Which of the crystals of space group P-43m has the required heat capacity at 300 K

Among 10 crystals of space group P-43m, we want the one whose heat capacity at 300 K lies within 0.20 J/(K·mol of atoms) of 20.80 J/(K·mol of atoms). We calculate the heat capacity at 300 K for one candidate at a time with PET-OMAD-S, using UPET 0.3.1.

Previous calculations provide the mean nearest-neighbour distance for every candidate:

\begin{tabular}{lr}
\hline
candidate & mean nearest-neighbour distance (Å) \\
\hline
Mg3ZnTe4 & 2.7021 \\
Cu4I3Br & 2.5007 \\
Zn3BeSe4 & 2.3219 \\
GaB3As4 & 2.1488 \\
Ga3InSb4 & 2.6771 \\
Li4Zn4PN3 & 2.1779 \\
Mg4Ag4Bi3Sb & 2.8377 \\
Na5Li3Te4 & 3.0051 \\
Ni4Si5Ge3 & 2.3655 \\
Cd3HgS4 & 2.5257 \\
\hline
\end{tabular}

For crystals of space group P-43m, previous results indicate that the heat capacity at 300 K mostly rises with the mean nearest-neighbour distance: a larger mean nearest-neighbour distance tends to mean a higher heat capacity at 300 K. The choice of candidate follows this trend.

The calculation for Ga3InSb4, our first candidate, returns 24.03 J/(K·mol of atoms).

Since the value is too high, the next choice is Li4Zn4PN3, whose mean nearest-neighbour distance of 2.1779 Å is smaller. It yields 20.73 J/(K·mol of atoms).

This is close enough to the target, and the search among the candidates ends here after two runs.